**Finding the pressure that gives YMg3Si2 (P6/mmm) the lattice parameter c I want**

The aim is to locate the pressure for which the lattice parameter c of YMg3Si2 (P6/mmm) comes to 4.2826 Å within 0.0009 Å, using PBEsol in VASP. Runs are only possible at 0, 0.5, 1 and 1.5 GPa, so the answer has to come from one of those settings.

The first run, at 0.5 GPa, gives 4.2761 Å.

The value so far is too low, and since pressure usually shortens the lattice parameters, the next setting to try is 0 GPa, which gives 4.2823 Å.

That is within the tolerance of the target, so the search stops here.